For HfGa2Ag (P4/mmm), the question is which biaxial strain in the (001) plane gives a mean nearest-neighbour distance of 2.868 Å within 0.001 Å. Each run is an r2SCAN calculation in VASP. Calculations are available only at -3, -1.5, 0, +1.5 and +3 %.

The first run, at 0 %, gives 2.864 Å. The value so far is too low. Since stretching a crystal usually moves its atoms apart, the next run uses +3 %, which gives 2.871 Å. The last two results, joined by a straight line, point to about +1.7 %. At +1.5 %, the nearest setting, the result is 2.870 Å. The search ends without a setting that satisfies the tolerance. The results for the neighbours 0 % and +1.5 % lie on either side of 2.868 Å. The better of the two is +1.5 %, at 2.870 Å. Linear interpolation between them suggests a setting of about +1.0 %.

Below is a list of all runs, in the order in which they were made.

\begin{tabular}{lr}
\hline
strain (\%) & mean nearest-neighbour distance (Å) \\
\hline
0 & 2.864 \\
3 & 2.871 \\
1.5 & 2.870 \\
\hline
\end{tabular}